Density of Al2GaPtRu2 (Cmmm) as a function of pressure

The question here is at which pressure the density of Al2GaPtRu2 (Cmmm) comes within 0.020 g/cm³ of 10.592 g/cm³. I answered it with PBE calculations in VASP. Only the settings 0, 2.5, 5, 7.5 and 10 GPa are open to calculation here.

I started at 0 GPa, which gives 10.347 g/cm³. So far the value is too low. Since pressure raises the density, I moved to 5 GPa, which gives 10.594 g/cm³. This is within the tolerance, so I ended the search here. Between the runs, an interpolation puts exactly 10.592 g/cm³ at about 4.96 GPa.